### Setting the lattice parameter a of CuAuPd2Sn2 (P-3m1) by adjusting the pressure

Using PET-OMat-S as run in UPET, calculations are performed for CuAuPd2Sn2 (P-3m1) at several values of the pressure until its lattice parameter a lies within 0.006 Å of 4.608 Å. For this question, the available settings are 0, 2.5, 5, 7.5 and 10 GPa. Runs at any setting in between cannot be made.

The search begins at 10 GPa, where the result is 4.554 Å. So far the value is too low. Since pressure usually shortens the lattice parameters, the next setting should lie on the side that corrects this, and 7.5 GPa was chosen. It gave 4.579 Å. Drawing a straight line through the last two runs places the target near 4.6 GPa. The closest setting that can be used is 5 GPa, and there the result is 4.606 Å. With 4.606 Å at 5 GPa, the target of 4.608 Å is met, after three runs in total.